This record asks which of 9 crystals that contain sulfur has a mean nearest-neighbour distance of 2.7018 Å, to within 0.0070 Å. The mean nearest-neighbour distance is calculated for one candidate at a time with SevenNet-0+D3(BJ) in SevenNet.

Each candidate's mean atomic mass, known in advance, is as follows.

<table>
<tr><th>candidate</th><th>mean atomic mass (u)</th></tr>
<tr><td>PtSn2SeS5 (Cm)</td><td>74.6</td></tr>
<tr><td>ZrS2 (CdI2 type)</td><td>51.8</td></tr>
<tr><td>LiScS2 (P3m1)</td><td>29.0</td></tr>
<tr><td>Sn3Se5S (P3m1)</td><td>87.0</td></tr>
<tr><td>WSeS (P6_3mc)</td><td>98.3</td></tr>
<tr><td>CuBS2 (I-42d)</td><td>34.6</td></tr>
<tr><td>W2TeSe2S (P3m1)</td><td>114.2</td></tr>
<tr><td>Mg2ZnCdS4 (P3m1)</td><td>44.3</td></tr>
<tr><td>Ga2SeS (P3m1)</td><td>62.6</td></tr>
</table>

The choice was guided by earlier results for crystals that contain sulfur: where the mean atomic mass is higher, the mean nearest-neighbour distance is mostly larger as well. The first candidate is Mg2ZnCdS4, with a mean nearest-neighbour distance of 2.4101 Å. To bring the value up, a candidate with a higher mean atomic mass is needed. Sn3Se5S, whose mean atomic mass is 87.0 u, gives 2.7059 Å. That matches 2.7018 Å closely enough, so the search stops after two runs.